Here we search among 10 oxygen vacancies for one with a defect formation energy of 1.89 eV, within 0.05 eV. Each candidate is calculated in turn with PET-MAD-S 1.6 in UPET 0.3.1.

Earlier calculations provide the maximum shift of a host atom of every candidate. We collect them in the following table.

<table>
<tr><th>candidate</th><th>crystal structure</th><th>defect</th><th>max. shift of a host atom (Å)</th></tr>
<tr><td>RuO2</td><td>rutile</td><td>O vacancy, cell of 23 atoms</td><td>0.07</td></tr>
<tr><td>MoO3</td><td>P2_1/c</td><td>O vacancy (site 2 of 6), cell of 31 atoms</td><td>0.47</td></tr>
<tr><td>HfO2</td><td>P2_1/c</td><td>O vacancy (4-fold site), cell of 23 atoms</td><td>0.08</td></tr>
<tr><td>MgO</td><td>rock salt</td><td>O vacancy, cell of 53 atoms</td><td>0.02</td></tr>
<tr><td>TiO2</td><td>Pbcn</td><td>O vacancy, cell of 23 atoms</td><td>0.31</td></tr>
<tr><td>Ta2O5</td><td>Cm</td><td>O vacancy (site 11 of 11), cell of 41 atoms</td><td>0.19</td></tr>
<tr><td>IrO2</td><td>P4_2/mnm</td><td>O vacancy, cell of 23 atoms</td><td>0.23</td></tr>
<tr><td>CuO</td><td>P4_2/mmc</td><td>O vacancy, cell of 31 atoms</td><td>0.13</td></tr>
<tr><td>Ag3O4</td><td>P2_1/c</td><td>O vacancy (site 1 of 2), cell of 27 atoms</td><td>0.29</td></tr>
<tr><td>AgO</td><td>I4_1/a</td><td>O vacancy, cell of 31 atoms</td><td>0.34</td></tr>
</table>

Earlier results for oxygen vacancies show that those with a larger maximum shift of a host atom mostly have a lower defect formation energy, and we use this to guide the choice.

We start with the O vacancy in AgO, which gives 0.88 eV. Since this falls short, the next candidate should have a smaller maximum shift of a host atom. We take the O vacancy in CuO, with 0.13 Å, and get 0.83 eV. The result for the O vacancy in CuO moved away from the target, against the rule of thumb, so the maximum shift of a host atom is not all that counts. We carry on with the search. To bring the result up, we choose the O vacancy in MgO, whose maximum shift of a host atom is smaller at 0.02 Å. The calculation gives 1.92 eV. So this is the crystal in question, and no further candidates need to be checked.